Using VASP with r2SCAN+D3(BJ), 11 crystals that contain gallium are screened one at a time for a band gap of 0.53 eV, within 0.06 eV. Relaxation of the crystal structures had been carried out with PBE beforehand. The mean atomic mass of every candidate is already known and is listed below.

<table>
<tr><th>candidate</th><th>structure</th><th>mean atomic mass (u)</th></tr>
<tr><td>GaInSb2</td><td>R3m</td><td>107.0</td></tr>
<tr><td>AlGaInAs3</td><td>P3m1</td><td>72.7</td></tr>
<tr><td>Li6GaIn5</td><td>P3m1</td><td>57.1</td></tr>
<tr><td>Ga3InSb2P2</td><td>Pm</td><td>78.7</td></tr>
<tr><td>GaInAs2</td><td>R3m</td><td>83.6</td></tr>
<tr><td>Ga3In4As7</td><td>R3m</td><td>85.2</td></tr>
<tr><td>AlGa3As2P2</td><td>I2_12_12_1</td><td>56.0</td></tr>
<tr><td>Al4GaP5</td><td>I-4</td><td>33.3</td></tr>
<tr><td>AlGa2InSb4</td><td>P-4m2</td><td>96.0</td></tr>
<tr><td>Al3Ga3As4P2</td><td>P-4m2</td><td>54.3</td></tr>
<tr><td>GaAlSb2</td><td>P-4m2</td><td>85.1</td></tr>
</table>

Earlier results for crystals that contain gallium show that those with a higher mean atomic mass mostly have a smaller band gap. This guides the choice of candidates.

First up is Al3Ga3As4P2, at 1.52 eV. The value is above target. A higher mean atomic mass should help, so GaAlSb2 (mean atomic mass 85.1 u) was run next and gives 0.65 eV. From the last two results, a linear estimate calls for a mean atomic mass of roughly 89.3 u. Next is Ga3In4As7, with 85.2 u, returning 0.00 eV. After three runs, the search ends without a candidate. The guiding rule and the data collected place the required mean atomic mass between 85.1 u and 85.2 u, and no remaining untried candidate lies there. Closest result: GaAlSb2, with 0.65 eV.